# YAlN2 (P3m1): band gap against pressure

Question: at which pressure does the band gap of YAlN2 (P3m1) reach 1.774 eV, within 0.005 eV? We answer this with PBEsol calculations in CP2K. Runs are only possible at 0, 1.5, 3 and 6 GPa.

We start at 0 GPa. The result is 1.749 eV. Run one sat at the edge of the available settings. The value it gave was too low. So the search can only move one way from here. Next up is 3 GPa, which gives 1.801 eV. A linear estimate from the last two points puts the target near 1.4 GPa. We run 1.5 GPa, the closest setting. It gives 1.776 eV. That is within the tolerance of the target. The search ends here.